Selecting from crystals of space group P222_1 by formation energy

Using VASP 6.6.1 with r2SCAN, we screen 14 crystals of space group P222_1 one by one for a formation energy of -0.387 eV/atom within 0.060 eV/atom.

The volume per atom of each candidate is known from earlier calculations, as listed below.

| candidate | volume per atom (Å³) |
|---|---|
| ScInAu2S4 | 24.483 |
| InTlCu2Se4 | 25.145 |
| ScInAg2S4 | 24.377 |
| ScInCu2S4 | 21.056 |
| GeSnS4 | 26.348 |
| AlGa2InSb4 | 24.518 |
| Li2ScInS4 | 22.845 |
| Sc2CuAgS4 | 22.434 |
| AlGaAg2S4 | 21.322 |
| TiSnS4 | 26.947 |
| Mg4HfTiSe8 | 24.110 |
| AuPdSn4Bi4 | 27.032 |
| MgCdGe2As4 | 24.962 |
| CdHgAs4 | 25.771 |

Guided by earlier results, in which crystals of space group P222_1 with a larger volume per atom mostly show a higher formation energy, the search proceeds accordingly.

First, Sc2CuAgS4 is calculated: -1.318 eV/atom. This is too low, so a crystal with a larger volume per atom follows: GeSnS4 (26.348 Å³), giving -0.414 eV/atom. With this result, the crystal matching -0.387 eV/atom is found.